We seek the biaxial strain in the (001) plane at which GeO2 (rutile) has an elastic constant C13 of 154.85 GPa, within 0.90 GPa. The calculations use PBEsol in Quantum ESPRESSO. The search is limited to the settings -0.5, 0, +0.5 and +1 %.

The first run is at -0.5 %. It gives 172.57 GPa.

An extreme setting was tried first. The value there is too high. Only one direction is left open. Setting 0 % is run next. It yields 166.66 GPa.

From the last two runs, a straight line gives about +1.00 %. We take +1 %, the nearest setting. It returns 154.97 GPa.

The result is close enough to 154.85 GPa. No further run is needed.

The next table gives each run from this solution in sequence.

| strain (%) | C13 (GPa) |
|---|---|
| -0.5 | 172.57 |
| 0 | 166.66 |
| 1 | 154.97 |